For ZrH2 (I4/mmm), the share of Zr replaced by Ti is varied until the maximum zone-centre vibration frequency is 1359.89 cm⁻¹ within 3.00 cm⁻¹. Each run is a PBEsol calculation in VASP 6.6.1. We can run at 0, 25, 50, 75 and 100 %, nothing in between.

A first calculation at 100 % yields 1395.83 cm⁻¹. First run at an end of the range: too high. Remaining settings all lie on one side, and 75 % is next, with 1367.41 cm⁻¹. The step helped but fell short. Continuing to 50 % gives 1354.12 cm⁻¹. No setting meets the target of 1359.89 cm⁻¹. The results of 50 % and 75 %, neighbouring settings, lie on either side of it, but neither is within the tolerance. Closest is 50 %, with 1354.12 cm⁻¹. A straight line between the two results reaches 1359.89 cm⁻¹ at about 61 %.